Matching a required maximum zone-centre phonon frequency without LO shift within a set of crystals of space group R-3m

The task is to find which of 17 crystals of space group R-3m has a maximum zone-centre phonon frequency without LO shift of 684 cm⁻¹, within 30 cm⁻¹. The maximum zone-centre phonon frequency without LO shift is calculated with r2SCAN in the unnamed code, one candidate at a time.

For each candidate, the volume per atom is already known from previous calculations, and the table below gathers them.

| candidate | volume per atom (Å³) |
|---|---|
| Ga4C3 | 12.327 |
| RhRu | 13.606 |
| ThAl2C | 19.585 |
| Sr2N | 29.800 |
| LiScS2 | 17.916 |
| NiPdO2 | 10.564 |
| Al2BiP | 20.748 |
| HfSi5N8 | 9.165 |
| Li2HCl | 13.153 |
| Al2AsP | 17.107 |
| ScInTe2 | 30.839 |
| Mg2GaIn3O8 | 12.180 |
| SrCaO2 | 15.433 |
| Na4HgAs2 | 28.083 |
| BaSrTe2 | 40.791 |
| ZrVC2 | 10.889 |
| K4ZnP2 | 34.154 |

Earlier results for crystals of space group R-3m show that those with a larger volume per atom mostly have a lower maximum zone-centre phonon frequency without LO shift. This guides the choice of the next candidate. The search starts with RhRu. Its maximum zone-centre phonon frequency without LO shift is 206 cm⁻¹. The value falls short, so we pick HfSi5N8, whose volume per atom is smaller at 9.165 Å³. It yields 958 cm⁻¹. A linear estimate from the last two results places the target near a volume per atom of 10.783 Å³. The closest candidate left is ZrVC2, with 10.889 Å³. It yields 696 cm⁻¹. This crystal is therefore the one we were looking for.